Dependence of the electron affinity of Cd2Hg2Te3Se (R3m) on the thickness of a film with (11-20) faces

At what thickness of a film with (11-20) faces does the electron affinity of Cd2Hg2Te3Se (R3m) come to 4.577 eV, within 0.040 eV? To find out, calculations were run with PBE in the unnamed code. Calculations are available only at the settings 4.6, 6.9, 9.3 and 11.6 Å.

A first calculation at 4.6 Å gives a value of 3.824 eV. The result of the first run, made at an end of the range, is too low. Only settings on one side are left, and 6.9 Å comes next, giving 4.258 eV. Since the previous step was in the right direction but too short, the search goes further, to 11.6 Å, where the result is 4.564 eV. Since this value is within the tolerance of the target value, no further runs are needed.